### Finding the pressure that gives BeSO4 (I-4) a wanted minimum direct gap

At which pressure does the minimum direct gap of BeSO4 (I-4) reach 10.22 eV, within 0.02 eV? This is answered with mBJ calculations in VASP. Before these calculations, the structures had been relaxed with PBE. Possible runs are restricted to the settings 0, 2, 4, 6 and 8 GPa.

Starting at 2 GPa, the value comes out as 10.33 eV.

The value is above the target. With a single point the direction is not yet known, so we try 0 GPa next and get 10.22 eV. This meets the target: at 0 GPa the value is 10.22 eV. The search took two runs.